Among 11 crystals of three elements, we look for one with a minimum direct gap of 3.22 eV, within 0.10 eV. The minimum direct gap is calculated with PBE in VASP for one candidate after another. We start from the mean atomic mass of the candidates, known in advance and given in the following table.

```
candidate         structure  mean atomic mass (u)
RbCdCl3    cubic perovskite                 60.85
ScSbO4                 Cmmm                 38.45
NaVO3                  C2/c                 24.39
LiPN2                 I-42d                 16.48
LaAlO3                   Cm                 42.78
CuAuCl2                P3m1                 82.85
HfTi3O8                  Pm                 37.51
Ge2CO6                 C222                 28.14
Zn2CdS3                  R3                 56.56
MgZn2N2               P-3m1                 36.62
Pb2SeS                 Pmmm                131.36
```

To choose the next candidate, we use a trend seen in earlier results for crystals of three elements: where the mean atomic mass is higher, the minimum direct gap is mostly smaller.

Our first candidate, Zn2CdS3, has a minimum direct gap of 1.57 eV. This is too low, so we turn to a crystal with a lower mean atomic mass: NaVO3, whose mean atomic mass is 24.39 u. It gives 3.22 eV. This value is within the tolerance, so this crystal is the one we wanted.